To determine the biaxial strain in the (100) plane at which GeO2 (rutile) attains a density of 5.91 g/cm³, within 0.01 g/cm³, a series of PBE+D3(BJ) calculations was carried out in VASP. Only the settings 0, +0.8, +1.6 and +2.4 % can be examined, as the runs are restricted to these values.

A first run at +1.6 % produces 5.87 g/cm³. Because stretching a crystal usually lowers its density, a result that is too low points to the side of the range where 0 % lies, and the run at that setting gave 5.95 g/cm³. According to a linear estimate from the last two runs, the target lies near +0.80 %. At +0.8 %, the nearest setting available, the calculation yields 5.91 g/cm³. This lies within the tolerance, and the search ended there.